Target: a volume per atom of 12.80 Å³ for Zr5HfC6 (C2/m), to within 0.03 Å³, by varying the biaxial strain in the (100) plane. Calculations were done with PBEsol in GPAW. Calculations can only be run at the following settings: 0, +0.75, +1.5 and +2.25 %.

At 0 % the result is 12.62 Å³.
Because stretching a crystal usually gives it more volume, a result that is too low calls for a move towards +1.5 %. That run gives 12.88 Å³.
Linearly, the target should lie near +1.04 %. The closest setting available is +0.75 %, and it gives 12.75 Å³.
12.80 Å³ falls between the results for +0.75 % and +1.5 %, two adjacent settings, but neither result is within the tolerance, so no setting qualifies. The best is +0.75 %, with 12.75 Å³. A straight line between them meets the target at roughly +1.04 %.